A crystal of the required formation energy among crystals of space group P-3m1

We searched among 12 crystals of space group P-3m1 for one with a formation energy of −1.06 eV/atom, within 0.07 eV/atom, calculating the formation energy of one candidate at a time with LDA in SIESTA 5.4.2.

The table below lists the mean nearest-neighbour distance of each candidate, taken from earlier calculations.

| candidate | mean nearest-neighbour distance (Å) |
|---|---|
| Ti3TaTe8 | 2.739 |
| AlIn2As3 | 2.722 |
| Mg2CdBi2 | 2.964 |
| YIn5N6 | 2.331 |
| YAl5N6 | 2.066 |
| AlBSb2 | 2.289 |
| YGa5N6 | 2.147 |
| Al2GaInSe6 | 2.518 |
| NbAlWC | 2.285 |
| Ni2RuGe6 | 2.449 |
| Ba3Ta2SnO9 | 2.160 |
| Al6Ni2Ru | 2.422 |

For crystals of space group P-3m1, earlier results indicated that a larger mean nearest-neighbour distance mostly went with a higher formation energy. We used this to choose among the candidates. Starting with AlBSb2, we found a formation energy of 0.35 eV/atom. The last value exceeded the target, so YAl5N6, with its smaller mean nearest-neighbour distance of 2.066 Å, was calculated next, giving −1.74 eV/atom. A straight line through the last two results put the target at a mean nearest-neighbour distance of about 2.139 Å. Of the remaining candidates, YGa5N6 came nearest, at 2.147 Å, and gave −0.74 eV/atom. The search was closed after three runs. Based on what had been computed and on the rule that steered the choice of candidates, a mean nearest-neighbour distance between 2.066 Å and 2.147 Å was expected for the wanted crystal. No untried candidate fell between those bounds. The result nearest to the goal was −0.74 eV/atom, obtained for YGa5N6.